Which of 13 crystals that contain potassium has an effective electron mass of 1.761 mₑ, within 0.060 mₑ? We calculate the effective electron mass one candidate at a time with PBEsol in GPAW. Earlier calculations give the band gap of each candidate, listed below.

| candidate | band gap (eV) |
|---|---|
| K3NaCr2O8 (P-3m1) | 2.955 |
| KNa2BiF6 (Fm-3m) | 3.295 |
| KHf2AlO6 (Amm2) | 3.109 |
| K2LuCuI6 (Fm-3m) | 1.314 |
| Rb2KNaS6 (Cm) | 1.237 |
| KTlI2 (P-3m1) | 2.762 |
| K2Mg2SbP (P4mm) | 1.181 |
| KZnSb (P-6m2) | 0.512 |
| K2CaC2O6 (R-3m) | 4.415 |
| CsKInAgCl6 (P4_2/mmc) | 0.742 |
| CsK3Se2S4 (Cm) | 1.063 |
| KClF2 (R-3m) | 3.311 |
| KCdCClO3 (P-6m2) | 1.466 |

Among crystals that contain potassium, a larger band gap has mostly gone with a larger effective electron mass in earlier results, which helps us decide what to try. The search begins with CsK3Se2S4, which gives 0.604 mₑ. With the result below the target, the next choice is KTlI2, which has a larger band gap of 2.762 eV. Its result is 0.347 mₑ. With KTlI2, the result went the wrong way, so the band gap clearly is not the whole story. We keep searching. Since the result is below the target, we pick a crystal with a larger band gap, namely KClF2 (3.311 eV). It gives 1.754 mₑ. That meets the target of 1.761 mₑ, and this crystal is the one we were after.